Search over 8 crystals of space group R-3 that contain oxygen for a refractive index of 1.899, within 0.010. One r2SCAN+D3(BJ) calculation per candidate, run in the unnamed plane-wave code. Geometry relaxation was done separately, with r2SCAN.

Earlier calculations give the minimum direct gap of each candidate:

```
candidate	minimum direct gap (eV)
Al3GaO6	5.81
ScAl3O6	5.81
MgHfO3	5.64
ZnGeO3	3.36
Al3InO6	4.70
SrHfO3	5.27
HfZnO3	4.87
HfCdO3	3.72
```

In earlier results for crystals of space group R-3 that contain oxygen, minimum direct gap and refractive index mostly move in opposite directions: a larger minimum direct gap goes with a lower refractive index. The next candidate is chosen on that basis.

Starting with ScAl3O6: 1.822.

Too low. SrHfO3, whose minimum direct gap is 5.27 eV, is smaller in minimum direct gap and gives 1.905.

The result is close enough to 1.899, and the search ends with this crystal.